Among 11 crystals of space group P2/m, I looked for one with a band gap of 0.9 eV within 0.1 eV, calculating the band gap with PBE in GPAW with local orbitals for one candidate at a time. The structures used here had been relaxed with PBEsol in advance.

The mean atomic mass of each candidate is already known and is listed in the table below.

```json
[
  {"candidate": "GaAlAs2", "mean atomic mass (u)": 61.6},
  {"candidate": "SrHfZn2Cd2Sb4", "mean atomic mass (u)": 110.9},
  {"candidate": "SrHfZn4Sb4", "mean atomic mass (u)": 101.5},
  {"candidate": "GaAlSb2", "mean atomic mass (u)": 85.1},
  {"candidate": "YSc5N6", "mean atomic mass (u)": 33.1},
  {"candidate": "FeRuS4", "mean atomic mass (u)": 47.5},
  {"candidate": "ScAlGaInN4", "mean atomic mass (u)": 39.1},
  {"candidate": "ScAlIn2N4", "mean atomic mass (u)": 44.7},
  {"candidate": "ScAlGa2N4", "mean atomic mass (u)": 33.4},
  {"candidate": "SrHfCd4Sb4", "mean atomic mass (u)": 120.3},
  {"candidate": "GaAlP2", "mean atomic mass (u)": 39.7}
]
```

The choice of candidates was guided by earlier results for crystals of space group P2/m, in which a higher mean atomic mass was mostly accompanied by a smaller band gap.

I started the search with SrHfZn4Sb4, whose band gap came out as 0.0 eV. Since the result is below the target, the next candidate was FeRuS4, with a lower mean atomic mass of 47.5 u. This gave 0.8 eV. This crystal is therefore the one I was looking for.